Search for a target refractive index among crystals that contain thallium

Which of 14 crystals that contain thallium has a refractive index of 2.93, within 0.05? The refractive index is calculated with PBEsol in VASP 6.6.1, one candidate at a time.

Earlier calculations give the band gap for every candidate, as listed below.

```
candidate           band gap (eV)
TlF (CsCl type)             1.060
KNa2TlF6 (Fm-3m)            3.421
Tl2BrCl (R-3m)              1.937
KTlI2 (P-3m1)               2.789
Tl2AgBiCl6 (Fm-3m)          1.513
YTlSe2 (R-3m)               0.942
Tl2CdCl4 (I4/mmm)           2.662
TlAgGeF6 (F-43m)            2.862
TiTl2F6 (P-3m1)             3.724
TlBr (CsCl type)            1.592
ScTlF4 (P4/mmm)             4.418
AlTlO2 (Fd-3m)              2.173
TaTl3Se4 (I-43m)            2.008
CsTiTlBr6 (P3m1)            1.490
```

Earlier results for crystals that contain thallium show that those with a larger band gap mostly have a lower refractive index. This trend guided the choice of candidates.

Tl2AgBiCl6 comes first and gives a refractive index of 2.27. Too low, so the search moves to a smaller band gap. YTlSe2, with 0.942 eV, gives 2.94. This is the crystal sought. The search took two runs.